# Matching a prescribed effective electron mass within a set of crystals that contain gallium

Using SIESTA with LDA, I determine which of 13 crystals that contain gallium has an effective electron mass of 0.137 mₑ, to within 0.010 mₑ, by calculating one candidate after another. Before these calculations, I had relaxed the crystal structures with PBE. Earlier calculations give the following minimum direct gap for the candidates.

```
candidate         minimum direct gap (eV)
AlGaSbP (R3m)                        0.30
Mg2ScGa3O8 (Cm)                      2.39
Sc4GaInN6 (C2/m)                     0.95
AlGaIn2N4 (Pm)                       0.66
Sc2GaN3 (P3m1)                       2.04
Al2GaN3 (P3m1)                       3.12
ScGa2InO6 (Cm)                       1.75
Ga3In3WO12 (R3)                      1.97
Ga5As2P3 (R3m)                       0.66
Sc2AlGaN4 (Cm)                       1.41
AlGaIn2O6 (Cm)                       1.21
Al4GaSb5 (R3m)                       0.47
Ga3As2P (P3m1)                       0.39
```

For crystals that contain gallium, earlier results show the minimum direct gap and the effective electron mass mostly rising together: a larger minimum direct gap, a larger effective electron mass. I choose the candidates with this in mind.

My first calculation is for Mg2ScGa3O8. It gives 0.293 mₑ. Too high. The next candidate has a smaller minimum direct gap: Sc2AlGaN4 (1.41 eV). The result is 0.400 mₑ. The result for Sc2AlGaN4 moved away from the target, against the rule of thumb. The minimum direct gap is clearly not all that counts. I continue the search. Since the result exceeds the target, I choose AlGaSbP, with a smaller minimum direct gap of 0.30 eV. It yields 0.135 mₑ. With this crystal the target is met, and I end the search after three runs.